### Selection among films with (11-20) faces that contain selenium by band gap

This memo records a search among 10 films with (11-20) faces that contain selenium for a band gap of 2.748 eV within 0.090 eV, calculating one candidate at a time with r2SCAN in the unnamed plane-wave code.

Known mean nearest-neighbour distances of the candidates, from earlier calculations, are as follows.

| candidate | crystal structure | film | mean nearest-neighbour distance (Å) |
|---|---|---|---|
| Be3CdSeS3(11-20) | R3m | 7.2 Å | 2.14 |
| Zn4HgTe2Se3(11-20) | R3m | 6.2 Å | 2.49 |
| ZnSe(11-20) | wurtzite | 8.0 Å | 2.39 |
| ScInSe2(11-20) | R3m | 7.6 Å | 2.64 |
| Pb5Te3Se2(11-20) | R-3m | 8.9 Å | 2.96 |
| Zn4SeS3(11-20) | P3m1 | 3.8 Å | 2.26 |
| Ti2SeS(11-20) | P-6m2 | 6.6 Å | 2.39 |
| Sc2SeC(11-20) | R3m | 11.4 Å | 2.24 |
| MgZn4SeS4(11-20) | R3m | 3.9 Å | 2.26 |
| MgZnSeS(11-20) | P3m1 | 6.0 Å | 2.36 |

The choice of candidate follows a trend seen in earlier results for films with (11-20) faces that contain selenium. There, a larger mean nearest-neighbour distance mostly comes with a smaller band gap. The search starts with Ti2SeS(11-20), which gives 0.000 eV. To raise the value, a crystal with a smaller mean nearest-neighbour distance is taken: Be3CdSeS3(11-20), at 2.14 Å. Its result is 2.702 eV. This crystal satisfies the requirement, so no further candidates are checked. Total: two runs.